The aim is a lattice parameter a of 5.16 Å (tolerance 0.01 Å) for CoSi2 (fluorite), to be reached by varying the pressure. Calculations use LDA in CP2K 2026.2. Only the settings 0, 5, 10 and 15 GPa are admissible for the calculations.

The first run, at 0 GPa, gives 5.27 Å. 10 GPa is chosen next because the value is too high and pressure usually shortens the lattice parameters. This run gives 5.19 Å.

A straight line through the last two runs reaches the target at about 13.8 GPa. The nearest available setting, 15 GPa, gives 5.16 Å. With 5.16 Å at 15 GPa, the target is reached. In total, three runs were needed.

Below, the runs appear in the order in which they were made.

```
pressure (GPa)  a (Å)
0                5.27
10               5.19
15               5.16
```